Problem: which of 15 crystals that contain cadmium has an effective electron mass of 0.27 mₑ, within 0.01 mₑ? We calculate the effective electron mass one candidate at a time, with PBE in CP2K 2026.2.

Before starting, we collect the minimum direct gap of each candidate. These results come from earlier calculations and appear in the table below.

```
candidate          minimum direct gap (eV)
Sr3CdPtO6 (R-3c)                       2.1
Mg3Zn4CdS8 (Pm)                        2.2
ZnCdF4 (I4_1/amd)                      2.9
MgZn2Cd2O5 (R3m)                       0.3
Mg2Zn5CdTe8 (R3m)                      0.9
CdSb2 (Pna2_1)                         0.5
Cd2As3I (C2/c)                         1.1
Mg3Zn4CdTe8 (Pm)                       1.2
Cd3TeSeS (Imm2)                        0.4
Cd2SeS (Cm)                            0.7
Zn3CdTe2S2 (Cmm2)                      0.6
ZnCdGe2O6 (R3)                         1.8
ZnGa4CdO8 (F-43m)                      1.8
CaMg2CdS4 (Cm)                         2.4
LiCdPO4 (I-4)                          3.7
```

Earlier results give us a guide for crystals that contain cadmium. The minimum direct gap and the effective electron mass mostly rise together in them. So a larger minimum direct gap points to a larger effective electron mass. We start with Sr3CdPtO6. The calculation gives 0.39 mₑ. Too high. Next comes Cd2As3I, with a smaller minimum direct gap of 1.1 eV. It yields 0.26 mₑ. That is close enough to 0.27 mₑ. This crystal is our answer.